I search for the biaxial strain in the (10-10) plane at which the strain normal to the plane of Hf8O13 (R-3) comes to 0.813 %, accepting a deviation of 0.200 %. Each run is a PBE calculation in VASP. The settings available to me are -1.6, -0.8, +0.8 and +1.6 %, and nothing in between.

I start at +1.6 %, which gives -1.591 %.

-0.8 % is the next setting I try, because the value is too low and a crystal that is stretched in a plane usually gets thinner across it. It yields 0.807 %. With this I have met the target of 0.813 % after two runs.